Adjustment of pressure to a target lattice parameter c in InBP2 (R3m)

Calculations with PBE+D3, carried out in CP2K, are used to find the pressure at which InBP2 (R3m) has a lattice parameter c of 18.89 Å, to within 0.01 Å. At settings other than 0, 1.5, 3, 4.5 and 6 GPa, no runs could be done.

The search begins at 6 GPa, where the result is 18.77 Å.
The current result is too low, and pressure usually shortens the lattice parameters. This fixes the side on which the next setting is chosen. At 3 GPa the calculation gives 18.80 Å.
The last step went in the right direction but not far enough. The next run is at 1.5 GPa, further along, and gives 18.84 Å.
By a linear estimate based on the last two runs, the target lies at about −0.4 GPa. The next run is therefore at 0 GPa, with the result 18.89 Å.
With this value the tolerance is met, and the search is complete.